# Which biaxial strain in the (001) plane gives CsCl (rock salt) the wanted band gap

The question for CsCl (rock salt) is which biaxial strain in the (001) plane gives a band gap of 4.87 eV within 0.01 eV. Runs with PBEsol+SOC in FLEUR settle it. Before these calculations, all structures were relaxed with a different method, PBEsol. Calculations can be done at -2, -1, 0, +1 and +2 % only, which sets the resolution of the answer.

The first run, at +2 %, gives 4.71 eV.

Run one was made at the edge of the available settings. Its value was too low, which leaves settings on one side only. Setting 0 % comes next and gives 4.81 eV.

From the last two runs, a linear estimate gives -1.2 %. At -1 %, the closest available setting, the result is 4.84 eV.

Drawing a straight line through the last two points gives about -2.0 %. The nearest setting we can use, -2 %, yields 4.87 eV.

The result is close enough to 4.87 eV, and no further runs are needed.